Finding the biaxial strain in the (0001) plane at which GaInN2 (R-3m) reaches a target Young's modulus

The aim is the biaxial strain in the (0001) plane at which GaInN2 (R-3m) has a Young's modulus of 293.9 GPa, to within 6.0 GPa. Calculations use PBEsol in Quantum ESPRESSO 7.5. Only the settings -3, -2, -1 and 0 % are available for calculation, and no values in between can be run.

The first run, at 0 %, gives 238.8 GPa. The opening run, at the extreme setting, gave a value below the target. That leaves settings on a single side, and -2 % came next, with a result of 311.5 GPa.

With the target between the results at -2 % and 0 %, the run at -1 % follows and gives 281.0 GPa. Between the adjacent settings -2 % and -1 % the result crosses 293.9 GPa, but neither lands within the tolerance, so no available setting fits. The nearest result is 281.0 GPa, from -1 %. A straight line through both results meets the target at roughly -1.4 %.

Each run mentioned above appears in the table below, listed in the order it was made.

```json
[
  {"strain (%)": 0, "Young's modulus (GPa)": 238.8},
  {"strain (%)": -2, "Young's modulus (GPa)": 311.5},
  {"strain (%)": -1, "Young's modulus (GPa)": 281.0}
]
```